# Finding the share of Y replaced by Al that gives YF3 (ReO3 type) the wanted volume per atom

At which share of Y replaced by Al does the volume per atom of YF3 (ReO3 type) come to 14.04 Å³, within 0.40 Å³? Calculations with r2SCAN in VASP answer this. Only the settings 0, 25, 50, 75 and 100 % can be used for the calculations.

At 100 %, the first calculation gives 11.59 Å³. The starting setting sat at the edge of what is available, and the value it produced is too low. That leaves only settings on one side. Running 75 % next gives 13.80 Å³. That result is close enough to 14.04 Å³, and the search stops.